**Tuning the minimum direct gap of AlGaIn2O6 (R3) by strain along [11-20] under uniaxial stress**

We look for the strain along [11-20] under uniaxial stress at which the minimum direct gap of AlGaIn2O6 (R3) reaches 2.173 eV, within 0.009 eV, using PBE+D3(BJ) in Quantum ESPRESSO. The structures had been relaxed beforehand with PBEsol. We can run at -3, -1.5, 0, +1.5 and +3 % only.

First, at 0 %: 2.245 eV.

This lies above the target. A second run at +1.5 % sets the direction and gives 2.175 eV.

This lies within the tolerance of the target, so the search ends after two runs.